The question is at which biaxial strain in the (0001) plane the density of TiSnSeS3 (P3m1) comes to 4.48 g/cm³, within 0.01 g/cm³. It was answered by calculations with PBE+D3(BJ) using VASP 6.6.1. Only the values -4.5, -3, -1.5 and 0 % can be sampled in the calculations.

Initially, a value of 4.58 g/cm³ was obtained at -1.5 %.

The result up to this point was too high. This, together with the fact that stretching a crystal usually lowers its density, led to 0 % being calculated next, and 4.48 g/cm³ was obtained. The value agrees with the target of 4.48 g/cm³ within the tolerance, and the search was therefore stopped after two runs.